# Selecting among crystals of space group I-42m that contain sulfur by band gap

The aim is a crystal among 11 crystals of space group I-42m that contain sulfur whose band gap is 0.95 eV, within 0.10 eV. The band gap is obtained with PBE in VASP for one candidate after another. The table lists the known mean atomic mass of every candidate.

\begin{tabular}{lr}
\hline
candidate & mean atomic mass (u) \\
\hline
Cd4SeS3 & 78.1 \\
Cd3HgS4 & 83.3 \\
Zn4Se3S & 66.3 \\
Be3CdS4 & 33.5 \\
FeRu2SnS4 & 63.1 \\
CdHg3S4 & 105.3 \\
Mg3ZnS4 & 33.3 \\
Cu2ZnSnS4 & 54.9 \\
Zn4SeS3 & 54.6 \\
Zn4S3O & 46.7 \\
Cd4Se3S & 89.8 \\
\hline
\end{tabular}

Among crystals of space group I-42m that contain sulfur, a higher mean atomic mass has mostly gone with a smaller band gap in earlier results. The search uses this to pick the next candidate.

First, Zn4Se3S is calculated: 1.34 eV. Too high, so the search moves to a higher mean atomic mass. Cd3HgS4, with 83.3 u, gives 0.63 eV. Linear estimation places the target at a mean atomic mass near 75.6 u. Among the candidates left, Cd4SeS3 lies nearest, at 78.1 u, and its result is 0.89 eV. The search ends with this crystal, which meets the target of 0.95 eV after three runs.